# A wanted band gap among crystals of space group Pbam: work so far

The question is which of 8 crystals of space group Pbam has a band gap of 2.521 eV, within 0.100 eV. I answer it by calculating the candidates one after another with PBE in GPAW. Before choosing, I collected the mean nearest-neighbour distance of each candidate from earlier calculations, as shown in the following table.

\begin{tabular}{lr}
\hline
candidate & mean nearest-neighbour distance (Å) \\
\hline
Nb2O5 & 1.8427 \\
KCO2 & 1.6623 \\
Ta2S5 & 2.3050 \\
Sr2HfO4 & 2.2277 \\
Ta2O5 & 1.8737 \\
Nb2S5 & 2.2917 \\
S & 1.9984 \\
Se & 2.3760 \\
\hline
\end{tabular}

I used a trend from earlier results for crystals of space group Pbam. Those with a larger mean nearest-neighbour distance mostly have a smaller band gap.

First I calculated S, and the band gap is 0.000 eV.

Since the result is too low, I moved to KCO2, whose mean nearest-neighbour distance is smaller at 1.6623 Å. The result is 2.778 eV.

Above target, so the next candidate is Nb2O5, with a larger mean nearest-neighbour distance of 1.8427 Å. It gives 2.507 eV.

This crystal meets the target of 2.521 eV, and I stopped the search here.